# Finding the biaxial strain in the (001) plane that gives LaAlO3 (cubic perovskite) a target density

This search aims to find the biaxial strain in the (001) plane at which LaAlO3 (cubic perovskite) attains a density of 6.451 g/cm³, to within 0.010 g/cm³, using PBE calculations in GPAW 26.7.0. Only the settings -1, 0, +1 and +2 % were available for the calculations, and any answer must be drawn from them.

At 0 %, the initial run gives 6.374 g/cm³. The value so far was too low. Because stretching a crystal usually lowers its density, the next run used −1 %, which gave 6.454 g/cm³. That is close enough to the target of 6.451 g/cm³, and the search is complete after two runs.